### Screening crystals that contain carbon for a set value of transverse speed of sound

Goal: find which of 14 crystals that contain carbon has a transverse speed of sound of 3.31 km/s, within 0.09 km/s. Candidates are calculated one at a time with PET-MAD-S 1.6 in UPET. Known volume per atom of the candidates, from earlier calculations:

```
candidate          volume per atom (Å³)
Ti5C2N3 (R-3m)                    9.819
NbC (zinc blende)                14.120
Al2W4CN (P-3m1)                  12.814
Zr4HfCN4 (R3m)                   12.267
Hf2Ta2NbC5 (Imm2)                11.616
TiRuCN (Cm)                      10.023
Nb2WCN2 (P3m1)                   10.824
HfTa3C4 (Pm-3m)                  11.372
Si4Ge3C (P-43m)                  17.976
NbV2C3 (Immm)                     9.841
NbAuGeC (R3m)                    17.842
TaMo3C4 (Pm-3m)                  10.582
TiWCN (P3m1)                     10.291
Sn5C3 (P-43m)                    20.183
```

Earlier results show that for crystals that contain carbon the volume per atom and the transverse speed of sound mostly move in opposite directions: a larger volume per atom, a lower transverse speed of sound. The choice follows this rule. Al2W4CN comes first and gives 2.86 km/s. Below target. The next candidate, HfTa3C4, has a smaller volume per atom of 11.372 Å³ and gives 3.28 km/s. The target of 3.31 km/s is met, and the search ends with this crystal.